Search among crystals that contain cadmium for a given volume per atom

The question is which of 13 crystals that contain cadmium has a volume per atom of 10.795 Å³, within 0.700 Å³. The volume per atom is calculated for one candidate at a time with PBEsol in Quantum ESPRESSO. Already known for each candidate is the mean atomic mass, as listed here:

| candidate | mean atomic mass (u) |
|---|---|
| CdTiO3 (R32) | 42 |
| ZnCdGe2O6 (R3) | 42 |
| CdHg3Se4 (R3m) | 129 |
| Cd2SeS (P4/mmm) | 84 |
| CdSbO3 (R3) | 56 |
| CdSe (wurtzite) | 96 |
| LiCdO2 (R-3m) | 38 |
| CdPb3Te2S2 (Cmm2) | 132 |
| CdF2 (P3_121) | 50 |
| SrCaCd4Sb4 (P-3m1) | 106 |
| CdSn3Te4 (P-43m) | 122 |
| InCd2Ag (F-43m) | 112 |
| Li3Cd (Fm-3m) | 33 |

Earlier results for crystals that contain cadmium indicate that those with a higher mean atomic mass mostly have a larger volume per atom, and the choice was guided by this.

1. The search begins with CdTiO3. Its volume per atom comes out as 11.757 Å³.
2. This is too high, so a crystal with a lower mean atomic mass is taken next: LiCdO2, with a mean atomic mass of 38 u. It gives 10.808 Å³.

For LiCdO2, 10.808 Å³ is obtained, close enough to 10.795 Å³, so the search ends after two runs.